Calculations with VASP 6.6.1 at the PBEsol level are used to find the biaxial strain in the (10-10) plane at which GaIn3O6 (R3) has a volume per atom of 11.841 Å³ ± 0.020 Å³. Runs exist for -1.6, -0.8, 0, +0.8 and +1.6 % only. Other settings are not covered.

Starting value: 12.051 Å³ at +0.8 %.

The current value is too high. Since stretching a crystal usually gives it more volume, the next setting is −0.8 %, which gives 11.841 Å³.

This value meets the target within the tolerance, and the search is finished after two runs.